A target volume per atom among crystals of space group Pm

The task is to find, among 14 crystals of space group Pm, one with a volume per atom of 26.3 Å³, give or take 0.8 Å³. Each candidate is calculated in turn with PET-OMat-S in UPET. Each candidate comes with a known mean atomic mass:

| candidate | mean atomic mass (u) |
|---|---|
| AlGaBi4Sb6 | 138.6 |
| Si5PbN8 | 32.8 |
| SiGe5SnC5 | 47.5 |
| Ti3PtSi4 | 56.4 |
| AlGa4In3Sb8 | 101.5 |
| Ga6Sb3As2P | 80.4 |
| In4Sb2AsP | 101.1 |
| HfSi2GeSn2N8 | 46.9 |
| In4AsPN2 | 74.1 |
| SiGeSnN4 | 39.4 |
| Pd4Pt2SiGe2 | 109.9 |
| Ge3SnC4 | 48.1 |
| Ti4Pt3RuSi8 | 68.9 |
| Mn3WAs2P2 | 70.1 |

For crystals of space group Pm, the mean atomic mass and the volume per atom tend to rise together. Earlier results show that a higher mean atomic mass mostly means a larger volume per atom. The search follows that hint.

1. First up is AlGa4In3Sb8, with a result of 32.4 Å³.
2. This is above the target. A candidate with a lower mean atomic mass should help, and Ga6Sb3As2P has one, at 80.4 u. Its result is 26.3 Å³.

That makes this crystal the answer. It took two runs to find it.